### Search among point defects in crystals that contain nitrogen for a specified defect formation energy

Calculations with SevenNet-0 in SevenNet 0.13.0 were performed for one candidate at a time, in order to identify among 11 point defects in crystals that contain nitrogen one whose defect formation energy is −2.08 eV, within 0.40 eV. The outward shift of the neighbours of each candidate, as known from earlier calculations, is listed in the following table.

| candidate | crystal structure | defect | mean outward shift of neighbours (Å) |
|---|---|---|---|
| NaScNCl | R3m | N vacancy, cell of 51 atoms | 0.299 |
| Ti2BrN2F | – | Ti vacancy (4-fold site), sheet, cell of 23 atoms | 0.141 |
| GaInN2 | P3m1 | Ga vacancy (site 2 of 2), +2.4% biaxial strain in the (0001) plane, cell of 31 atoms | 0.347 |
| Ge2SiN4 | P2_1/m | Si-on-Ge antisite (site 1 of 2), cell of 28 atoms | −0.083 |
| Ta3Nb4VN8 | Cm | Nb vacancy (site 3 of 4), cell of 31 atoms | 0.062 |
| Al2Ga3N5 | Cm | Ga vacancy (site 1 of 3), cell of 29 atoms | 0.114 |
| Zr3HfTi2N6 | Cm | Ti-on-Zr antisite (site 1 of 3), cell of 36 atoms | −0.038 |
| AlGaIn2N4 | I-4 | Al-on-In antisite (site 2 of 2), cell of 32 atoms | −0.197 |
| NbMoN2 | P-6m2 | Mo vacancy, cell of 35 atoms | 0.087 |
| AlGa4InN6 | P3m1 | Ga vacancy (site 2 of 4), cell of 35 atoms | 0.297 |
| ScAlN2 | P3m1 | Sc vacancy, cell of 35 atoms | 0.191 |

For point defects in crystals that contain nitrogen, earlier results indicate that the defect formation energy is mostly higher where the outward shift of the neighbours is larger. This was taken into account when the candidates were chosen. The calculation for the Ga vacancy in GaInN2, taken first, gave 6.57 eV. As the value exceeded the target, the Ti-on-Zr antisite in Zr3HfTi2N6, whose outward shift of the neighbours is smaller at −0.038 Å, was calculated next and gave −0.05 eV. The two most recent results, joined by a straight line, point to an outward shift of the neighbours of roughly −0.156 Å. The Al-on-In antisite in AlGaIn2N4, with −0.197 Å, is the nearest remaining candidate, and its calculation gave −2.58 eV. Too low a result led to the choice of a crystal with a larger outward shift of the neighbours, namely the Si-on-Ge antisite in Ge2SiN4 (−0.083 Å), which yielded −2.35 eV. The search was accordingly concluded, this crystal being the one that was looked for.